What biaxial strain in the (100) plane puts the density of Zn3BeCd4Te8 (Pm) at 5.74 g/cm³? Within 0.01 g/cm³ is good enough. We try settings one by one with PET-MAD-S 1.6 in UPET 0.3.1. Runs are possible at -2, -1, 0 and +1 %. That's the full list.

First run: 0 %. Result: 5.63 g/cm³. The last value was too low. We know stretching a crystal usually lowers its density. That tells us the side to search. −2 % is next, and it gives 5.76 g/cm³. Between −2 % and 0 % the value crosses the target. So −1 % is next. It comes out at 5.70 g/cm³. So the search ends without a match. The target is 5.74 g/cm³. It sits between −2 % and −1 %. There is no setting between those two. The best we have is −2 %, which gives 5.76 g/cm³. A linear estimate puts the target at about −1.7 %.